### Matching a prescribed volume per atom within crystals of space group P6_3/mmc

Which of 15 crystals of space group P6_3/mmc has a volume per atom of 29.4 Å³, to within 0.7 Å³? The volume per atom is obtained candidate by candidate from r2SCAN calculations in the unnamed code. Already known for all candidates is the mean atomic mass, shown in the table below.

| candidate | mean atomic mass (u) |
|---|---|
| CuF | 41.3 |
| SrO | 51.8 |
| SnSe2 | 92.2 |
| Ti4AlC3 | 31.8 |
| Br | 79.9 |
| WS2 | 82.7 |
| BiSe2 | 122.3 |
| HfH3 | 45.4 |
| WSe2 | 113.9 |
| BaH2 | 46.4 |
| Tl | 204.4 |
| CuI | 95.2 |
| Cu | 63.5 |
| PbO | 111.6 |
| Ti3C2 | 33.5 |

Earlier results for crystals of space group P6_3/mmc show that those with a higher mean atomic mass mostly have a larger volume per atom. This trend guides the choice of candidates.

The first candidate is Ti3C2, with a volume per atom of 12.3 Å³.

As the result falls short of the target, the next candidate has a higher mean atomic mass. This is BiSe2, at 122.3 u, which gives 28.5 Å³.

The value lies below the target. The search therefore moves to Tl, with a higher mean atomic mass of 204.4 u, and obtains 29.9 Å³.

With its result inside the tolerance, this crystal is the one sought, and no further candidates are examined.